**SrZrO3 (I4/mcm): volume per atom against strain along [001] under uniaxial stress**

Runs with MACE-MPA-0 in MACE 0.3.16 are used to find the strain along [001] under uniaxial stress at which SrZrO3 (I4/mcm) reaches a volume per atom of 14.52 Å³. A deviation of up to 0.01 Å³ is accepted. We can run at -1.6, -0.8, 0, +0.8 and +1.6 %. No other settings are possible.

First run: at 0 %, the value is 14.42 Å³.

So far the result is too low. Since stretching a crystal usually gives it more volume, the next run uses +0.8 %. The result is 14.47 Å³.

The last two runs, joined by a straight line, hit the target near +1.60 %. The closest available setting is +1.6 %, which gives 14.52 Å³.

This is close enough to the target of 14.52 Å³. The search is complete.